The aim is to set the biaxial strain in the (001) plane so that CaF2 (fluorite) reaches a density of 3.076 g/cm³, to within 0.010 g/cm³. Calculations with AM05 in SIESTA 5.4.2 are used for this. We can only run the calculations at 0, +1.5, +3 and +4.5 %.

The first run is at 0 %. It gives 3.213 g/cm³. So far the value is too high. Since stretching a crystal usually lowers its density, the search moves to +1.5 %. The result is 3.142 g/cm³. Fit a straight line to the last two points. It meets the target at about +2.9 %. So the next run is at +3 %, the nearest setting, and gives 3.077 g/cm³. This is within the tolerance, so the search ends.